The aim is to find the biaxial strain in the (010) plane at which the volume per atom of Sc3InO6 (Cm) reaches 13.069 Å³, within 0.030 Å³. Calculations with PBE in Quantum ESPRESSO answer this. Calculations could be carried out at 0, +1.2, +2.4 and +3.6 % and at no other settings.

At +1.2 %, the calculation yields 12.832 Å³. The value obtained so far is too low. Since stretching a crystal usually gives it more volume, the search moves to +3.6 %. This run gives 13.287 Å³.

By a linear estimate, the target lies at roughly +2.5 %. The run is made at +2.4 %, the nearest available setting. It returns 13.056 Å³. The result falls within the tolerance. In total, the search took three runs.